**Selecting from crystals with the wurtzite structure by band gap**

Which of 10 crystals with the wurtzite structure has a band gap of 1.99 eV, within 0.20 eV? We compute the band gap one candidate at a time with r2SCAN+D4 in VASP.

Earlier calculations give the volume per atom of each candidate:

```
candidate,volume per atom (Å³)
GaAs,22.49
InAs,28.20
GaSb,28.46
AlAs,22.65
GaN,11.32
SiC,10.25
GaP,20.01
CdS,25.19
LiCl,20.17
AlN,10.31
```

Earlier results show that, for crystals with the wurtzite structure, the band gap is mostly smaller when the volume per atom is larger. This guides which candidate comes next. For AlN, the first candidate, the result is 5.00 eV. Since the value is too high, we pick LiCl with its larger volume per atom (20.17 Å³) and obtain 6.72 eV. LiCl took the value further from the target despite its volume per atom, so the rule of thumb has limits here. We continue. Since the value is too high, we pick GaSb with its larger volume per atom (28.46 Å³) and obtain 0.43 eV. From a straight line through the last two points, the volume per atom should be near 26.40 Å³. We choose CdS, with 25.19 Å³, and obtain 1.65 eV. The last two results, joined by a straight line, suggest a volume per atom of roughly 24.28 Å³. The remaining candidate nearest to it, AlAs at 22.65 Å³, yields 2.12 eV. That is within tolerance. This crystal is the one looked for, and the search ends.